Required share of Na replaced by Li for a given mean nearest-neighbour distance of NaI (rock salt)

I need the share of Na replaced by Li at which NaI (rock salt) has a mean nearest-neighbour distance of 2.98 Å, with a tolerance of 0.01 Å. To find it I ran PBE+D3 calculations in SIESTA at several settings. For this check, calculations are possible at 0, 25, 75 and 100 % only, and I cannot add intermediate settings.

A first calculation at 75 % yields 3.05 Å. The result lies above the target. To see which way the value moves, I made a second run at 25 %. It comes out at 3.16 Å. Moving that way took the result further from the target. At 100 %, on the other side, I get 2.98 Å. This is close enough to the target of 2.98 Å, and the search ends after three runs.